I looked for the share of Cd replaced by Mn that brings the lattice parameter a of CdSe (zinc blende) to 6.0921 Å, within 0.0040 Å, using PBEsol in VASP and trying one setting after another. The settings open to us are 0, 6.25, 12.5 and 25 %, and no other values can be run.

At 25 %, the first calculation came out at 6.0113 Å. With the first run at the very end of the range and its value too low, there was just one direction left to go. 6.25 % came next and gave 6.0731 Å. The last two runs, joined by a straight line, point to about 0.5 %. I ran the nearest setting available, 0 %, which came out at 6.0948 Å. Since this lies within the tolerance, the search was complete after three runs.